Our task is to locate the strain along [110] under uniaxial stress that brings the transverse strain of BaTe (rock salt) to 0.5 %, within 0.1 %, by means of PBEsol calculations in Quantum ESPRESSO 7.5. Runs may be carried out at -1.5, -0.75, +0.75 and +1.5 %, and at no other settings.

At +0.75 %, the initial run gives −0.2 %. As the value found so far is too low and a crystal that is stretched in one direction usually shrinks across it, the search continues with −0.75 %. The result at this setting is 0.2 %.

Drawing a straight line through the two most recent points, we expect the target at roughly −1.87 %. The closest setting we can use is −1.5 %. It gives 0.5 %. The result therefore meets the target within the tolerance. In total, three runs were needed.